Among 11 films that contain indium, we look for one whose electron affinity is 4.444 eV, to within 0.030 eV. Each candidate is calculated in turn with r2SCAN, using VASP. We begin from the band gap of the candidates, available from earlier calculations and listed below.

| candidate | crystal structure | film | band gap (eV) |
|---|---|---|---|
| AlIn4Sb5(010) | Cm | 6.9 Å | 0.43 |
| KInS2(11-20) | R-3m | 7.9 Å | 2.96 |
| Ga2In3As5(100) | Imm2 | 6.3 Å | 0.73 |
| GaInP2(11-20) | P3m1 | 10.0 Å | 1.69 |
| AlGa2In2Sb5(11-20) | R3m | 9.0 Å | 0.95 |
| LiInSe2(010) | Pna2_1 | 8.4 Å | 2.35 |
| In4CdSb4S(11-20) | R3m | 9.1 Å | 1.20 |
| InSb(10-10) | wurtzite | 15.9 Å | 0.65 |
| GaInSb2(11-20) | R3m | 9.1 Å | 0.88 |
| InAlSb2(11-20) | R3m | 9.0 Å | 1.08 |
| In3Sb2As(010) | Imm2 | 13.5 Å | 0.58 |

For films that contain indium, previous results indicate that the band gap and the electron affinity tend to move in opposite directions, those with a larger band gap mostly having a smaller electron affinity. We use this to pick candidates.

The first candidate is AlGa2In2Sb5(11-20), whose electron affinity comes out as 3.890 eV.

To bring the value up, we move to a smaller band gap and take AlIn4Sb5(010), at 0.43 eV. The calculation gives 4.454 eV.

Its result lies within the tolerance of the target, so this is the crystal sought, found after two runs.